Crystals of space group P2/m: identification of a crystal with a target volume per atom

To identify a crystal with a volume per atom of 26.1 Å³ (tolerance 0.3 Å³) among 10 crystals of space group P2/m, candidates were calculated sequentially with PBE+D3(BJ) in VASP 6.6.1. The following table lists the candidates with their mean atomic masses, which are known beforehand.

```
candidate   mean atomic mass (u)
ZrHfTi2S8                   51.8
HfTiSe2S2                   74.7
AuBiH4O4                    47.4
HfVTe4                     123.3
TaNb3S8                     59.7
HfTiTe2Se2                 106.6
Zr2HfTaTe8                 130.2
Mg2Br3Cl                    54.0
TiPtTe4                    125.6
In2SeS                      85.2
```

For crystals of space group P2/m, earlier results indicate that a higher mean atomic mass mostly goes with a larger volume per atom. The next candidate is chosen on this basis.

1. Starting with HfTiTe2Se2, the result is 24.6 Å³.
2. Since the value is below the target, HfVTe4 is chosen next for its higher mean atomic mass of 123.3 u. It yields 26.2 Å³.

With this result the target of 26.1 Å³ is met. This is the crystal sought.